### Looking among crystals that contain copper for a given refractive index

The target is a refractive index of 2.61, within 0.02, and the candidates are 10 crystals that contain copper. Calculations with PBEsol in the unnamed code are run for one of them at a time. From earlier calculations we already know the band gap of every candidate. They are collected here.

| candidate | band gap (eV) |
|---|---|
| Li2CuPS4 (I-4) | 2.059 |
| YCuO2 (R-3m) | 2.586 |
| Mg2AlCuTe4 (I-42m) | 1.426 |
| Ba2CuAgO3 (Cm) | 1.577 |
| Y2ScCu2AgO6 (C2) | 2.495 |
| LiTaCu2Se4 (P-42m) | 1.501 |
| AlCuS2 (R-3m) | 1.320 |
| Na2CuPS4 (I-4) | 2.070 |
| BaSrCu2S2F2 (P4mm) | 1.629 |
| CuBC4N4 (P-43m) | 3.321 |

Among crystals that contain copper, a larger band gap has mostly gone with a lower refractive index in earlier results. We use this to decide which candidate to try. First we calculate Mg2AlCuTe4 and obtain 2.75. We are above the target, so we move to a larger band gap and take BaSrCu2S2F2 (1.629 eV). The result is 2.39. The straight line through the two most recent results meets the target at a band gap near 1.505 eV. So LiTaCu2Se4 is next, at 1.501 eV, and it gives 2.40. After three runs, the search ends without a match. Going by the results so far and the rule we used to guide the search, the crystal we want should have a band gap between 1.426 eV and 1.501 eV. None of the untried candidates lies in that interval. The closest result was that of Mg2AlCuTe4, at 2.75.